Volume per atom of Al2AsP (P3m1) as a function of biaxial strain in the (11-20) plane

The aim is to establish the biaxial strain in the (11-20) plane for which the volume per atom of Al2AsP (P3m1) lies within 0.070 Å³ of 21.291 Å³. To this end, runs at several settings were made with GFN1-xTB in tblite 0.8.0. Only the settings -4.5, -3, -1.5 and 0 % are accessible to calculation.

The search begins at -3 %, where the value obtained is 20.782 Å³. The next run uses -1.5 % and gives 21.095 Å³. This setting was chosen because the value so far was too low, and stretching a crystal usually gives it more volume. A straight line through the last two runs reaches the target at about -0.6 %. The nearest available setting is 0 %, which gives 21.469 Å³. No available setting meets the tolerance. The results for -1.5 % and 0 %, which are neighbours, enclose the target of 21.291 Å³, and linear interpolation between them places it at about -0.7 %. The nearest result is that of 0 %, namely 21.469 Å³.